The question here is which of 15 crystals that contain niobium has a longitudinal speed of sound of 7.92 km/s, within 0.10 km/s. The longitudinal speed of sound is calculated with PET-OMat-S in UPET, one candidate at a time.

Here is the volume per atom of each candidate, as known from earlier calculations:

| candidate | volume per atom (Å³) |
|---|---|
| NbVAs4 (Cm) | 17.450 |
| Zr2Hf2NbN5 (Cm) | 11.728 |
| TaNbWC3 (Imm2) | 11.061 |
| NbW2Mo (Pmmm) | 16.522 |
| NbVW2Si4Ge4 (Pmmm) | 14.652 |
| ZrHfNbNiSi4 (Pm) | 15.732 |
| ZrNbCN (I4_1md) | 11.886 |
| Nb5TeSeS2 (Cm) | 18.848 |
| TiNb3CN3 (P4/mmm) | 10.833 |
| Ti3NbSi4 (Pmm2) | 15.292 |
| Zr4NbCrN6 (P-3m1) | 11.333 |
| Nb3Ir (Pm-3n) | 17.334 |
| TaNbAl2O8 (Imm2) | 10.654 |
| TiTaNb2C4 (P2/m) | 11.094 |
| NbCrWSi6 (I4mm) | 13.515 |

What helps here is that, for crystals that contain niobium, earlier results show a larger volume per atom mostly going with a lower longitudinal speed of sound. I picked candidates on that basis. The first candidate was Ti3NbSi4, with a longitudinal speed of sound of 6.97 km/s. The result lies below the target. The next candidate was ZrNbCN, with a smaller volume per atom of 11.886 Å³, and it gave 7.95 km/s. That matches the target of 7.92 km/s within the tolerance, so this is the crystal I was looking for. It took two runs to find it.